At what biaxial strain in the (001) plane does V2W2CN3 (Pmm2) reach a mean nearest-neighbour distance of 2.1368 Å, within 0.0020 Å? Calculations with MACE-MPA-0 in MACE can answer that, as follows. Runs can be set up at -1, 0, +1 and +2 %, but not at any setting other than these.

At 0 % the result is 2.1263 Å. So far the result is too low, and because stretching a crystal usually moves its atoms apart, the search moves to +2 %. That run gives 2.1459 Å. A straight line through the last two runs reaches the target at about +1.1 %. The nearest available setting is +1 %, which gives 2.1372 Å. That counts as a match for the target, and the search is finished after three runs.